The task: find, among 12 crystals that contain gallium, one with a band gap of 1.2 eV, to within 0.2 eV. Each candidate is calculated separately with HSE06 in VASP. These calculations start from structures relaxed with PBEsol. Known in advance: the mean atomic mass of each candidate. Here it is:

| candidate | mean atomic mass (u) |
|---|---|
| Al2GaInN4 (Cm) | 36.82 |
| ScGa3O6 (Cm) | 35.01 |
| Ga4SbP3 (P-43m) | 61.70 |
| GaIn3As2P2 (Pm) | 78.25 |
| LiGaO2 (P4_12_12) | 27.17 |
| ScGa3In2N6 (Pm) | 47.32 |
| Al3Ga2InP2N4 (Cm) | 37.77 |
| Ga2SbP (P3m1) | 73.05 |
| Sr2TaGaO6 (Fm-3m) | 52.19 |
| Sc2GaInS6 (P-6m2) | 46.68 |
| ScGaBi2O6 (R-3) | 62.86 |
| Al3Ga3SbAs5 (P3m1) | 65.54 |

Among crystals that contain gallium, earlier results link mean atomic mass and band gap: those with a higher mean atomic mass mostly have a smaller band gap. This helps us pick.

The search begins with Al3Ga3SbAs5, which gives 0.7 eV. This is too low. So the next crystal should have a lower mean atomic mass. We take Ga4SbP3, with mean atomic mass 61.70 u. It gives 1.1 eV. That matches the target. The search stops here.